The task in this entry is to find, among 11 crystals that contain vanadium, one whose elastic constant C11 is 581.88 GPa within 20.00 GPa. Each candidate is calculated separately with MACE-MPA-0 in MACE.

From earlier calculations, the candidates have the formation energies shown here.

| candidate | structure | formation energy (eV/atom) |
|---|---|---|
| VMoSi | half-Heusler | 0.301 |
| HfVCN | R3m | -1.048 |
| VSiGe | P4mm | -0.256 |
| TaNb2VC3 | R3m | -0.549 |
| TiTa3VC5 | I4mm | -0.680 |
| Hf2Ta3V2C7 | R3m | -0.678 |
| HfVWC2 | R3m | -0.368 |
| V3Cd8Pd | P4/mmm | 0.192 |
| HfV2Si3C6 | P31m | -0.101 |
| V2MnSi | Heusler | -0.276 |
| VMn2Tl | Heusler | 0.279 |

I choose candidates with the help of earlier results for crystals that contain vanadium: in these, the formation energy and the elastic constant C11 mostly move in opposite directions, so a higher formation energy points to a lower elastic constant C11.

For TaNb2VC3, the first candidate, the result is 478.36 GPa. To bring the value up I take Hf2Ta3V2C7, whose formation energy of -0.678 eV/atom is lower. It yields 583.26 GPa. So this is the crystal the search was meant to find.